# Tuning the lattice parameter a of Ge11Sn5 (P3m1) by pressure

Target: lattice parameter a of Ge11Sn5 (P3m1) equal to 4.195 Å, tolerance 0.003 Å. Variable: pressure. Method: GFN1-xTB. Program: tblite. Runs are available only at the following settings: 0, 1, 2 and 3 GPa.

Starting at 3 GPa, the result is 4.176 Å. The current result is too low. It is known that pressure usually shortens the lattice parameters. Accordingly, 2 GPa is chosen next. Result: 4.195 Å. This meets the target within the tolerance, which concludes the search.